**Adjusting the share of Ta replaced by V to give TaN (WC type) a chosen density**

The question here is at which share of Ta replaced by V the density of TaN (WC type) reaches 6.2 g/cm³, within 0.4 g/cm³. Calculations with LAK in VASP 6.6.1 answer it. Keep in mind that we can only run the calculations at 0, 33.3, 66.7 and 100 %, so the answer has to be one of those settings.

Starting at 0 %, the value is 14.6 g/cm³. Starting at an extreme setting has a useful consequence here: the value was too high, so every remaining candidate lies on the same side. The next run used 66.7 % and returned 9.4 g/cm³. This is closer, but still short of the target. So I went on to 100 %, which gives 6.2 g/cm³. Since this is within the tolerance, the search is finished, with three runs in total.